This search looks through 9 crystals that contain arsenic for a maximum zone-centre phonon frequency without LO shift of 372 cm⁻¹, within 5 cm⁻¹. I ran r2SCAN calculations in the unnamed plane-wave code for one candidate after another.

From earlier calculations I already have the volume per atom for every candidate, as shown in the following table.

| candidate | structure | volume per atom (Å³) |
|---|---|---|
| AlB2Sb2As | P3m1 | 19.82 |
| CdSiAsP | I2_12_12_1 | 22.54 |
| Al2GaIn2As5 | R3m | 25.02 |
| Al6As5P | P3m1 | 22.49 |
| Al2In3As5 | I-4m2 | 26.10 |
| InSbAsN | P3m1 | 22.63 |
| Al4Sb3As | R3m | 27.78 |
| Al2Ga2Sb3As | R3m | 27.49 |
| AlIn3As4 | P-43m | 26.93 |

Earlier results for crystals that contain arsenic show that those with a larger volume per atom mostly have a lower maximum zone-centre phonon frequency without LO shift. I use this to guide the choice.

I began with InSbAsN, whose maximum zone-centre phonon frequency without LO shift I calculated as 459 cm⁻¹. The result is above the target. Next came Al2GaIn2As5, with a larger volume per atom of 25.02 Å³, which gave 373 cm⁻¹. This crystal is the one I was looking for.